## Matching a target band gap within crystals that contain selenium

Using G0W0@PBEsol in VASP 6.6.1, we calculate the band gap of 13 crystals that contain selenium one by one until one comes within 0.05 eV of 2.29 eV. We relaxed the structures with HSE06 first and then ran the calculations on them.

We already have the mean atomic mass for each candidate, so we list it here:

```
candidate    structure  mean atomic mass (u)
ZnBeTeSe          Pmm2                  70.2
Cu2SeC2SN2          Pm                  36.3
Mg3ZnSe2S2          Pm                  45.0
Mg2CdSeS2       Cmc2_1                  50.7
Mg3ZnSe2S2        Cmm2                  45.0
ZnBeTeSe          Ima2                  70.2
MgZnSe2            R3m                  61.9
Cu4Se3C4SN4        R3m                  39.2
Cu4SeC4S3N4        R3m                  33.3
Mg3ZnSe4         P-43m                  56.8
Be2Cd3Se4S       I-4m2                  70.3
ZnBeTeSe         I-4m2                  70.2
CuSeCN             R3m                  42.1
```

Earlier results for crystals that contain selenium show that those with a higher mean atomic mass mostly have a smaller band gap. We use that to pick the next candidate. The first candidate is Mg2CdSeS2, and its band gap comes out as 3.54 eV. Too high, so the next candidate should have a higher mean atomic mass. We take Be2Cd3Se4S (70.3 u) and get 1.81 eV. From the last two results, a straight line suggests a mean atomic mass of about 64.9 u. Among the remaining crystals, MgZnSe2 with 61.9 u is closest. It gives 2.70 eV. To bring the value down, we choose a crystal with a higher mean atomic mass, namely ZnBeTeSe (Pmm2) (70.2 u). The result is 2.28 eV. The result falls inside the tolerance, so this crystal is the one we were after.